The task: find the pressure that gives PbF2 (fluorite) an elastic constant C11 of 153 GPa, within 4 GPa. We use PBEsol in Quantum ESPRESSO 7.5. Only the settings 0, 5, 10, 15 and 20 GPa are available for a run, and the search stays within them.

At 0 GPa, the first calculation yields 113 GPa.

The search starts at the end of the available range, but the value there is too low. As a result, every remaining candidate lies on one side, and 10 GPa comes next. It yields 153 GPa.

The search ends here, since the result matches 153 GPa within the tolerance.